Adjusting the biaxial strain in the (100) plane to give W3MoTe4Se4 (Cm) a chosen mean nearest-neighbour distance

The aim is a mean nearest-neighbour distance of 2.591 Å for W3MoTe4Se4 (Cm), within 0.001 Å, by changing the biaxial strain in the (100) plane. Each setting was calculated with PBE+D3(BJ), using GPAW 26.7.0. One thing to be aware of is that the setting cannot be varied freely. Runs are possible at -0.8, 0, +0.8 and +1.6 % and at no other values.

Starting at +1.6 %, the value is 2.605 Å. The current result is too high, and stretching a crystal usually moves its atoms apart. Putting those two together, the next setting to try was 0 %. It gave 2.595 Å. A straight line through the last two runs reaches the target at about −0.64 %. The nearest setting available is −0.8 %, which gives 2.591 Å. This is close enough to the target of 2.591 Å, and the search ends after three runs.